Here we have 10 crystals of four elements. We want one whose transverse speed of sound is 3.30 km/s, give or take 0.09 km/s. The runs use PET-OMat-S in UPET 0.3.1, one candidate at a time. We start from the mean atomic mass, which is known for all candidates:

```
candidate	mean atomic mass (u)
PdPtSiGe (P2_1)	100.55
Cd8TeSe4S3 (R3m)	89.93
Hf2CoCuGe2 (R3m)	104.12
HfTi4C2N3 (R3m)	43.60
HfCo6SiGe5 (P6mm)	71.02
Co2NiRuSi8 (Cm)	41.86
Hf2Nb2AlN5 (I4/mmm)	63.98
Nb4CrCN4 (R3m)	49.17
Zn3Pd3GeSn (Pm)	88.34
NiIrRu2Si8 (P2/m)	56.48
```

Among crystals of four elements, a higher mean atomic mass mostly goes with a lower transverse speed of sound. Earlier results show this. It guides our choice.

Our first choice is Nb4CrCN4. The calculated transverse speed of sound is 3.94 km/s. Too high. We need a higher mean atomic mass, so we take Hf2Nb2AlN5 (63.98 u). It gives 3.91 km/s. This lies above the target. So we move to a higher mean atomic mass. HfCo6SiGe5 has 71.02 u and gives 3.28 km/s. This is the crystal we want. It took three runs to find it.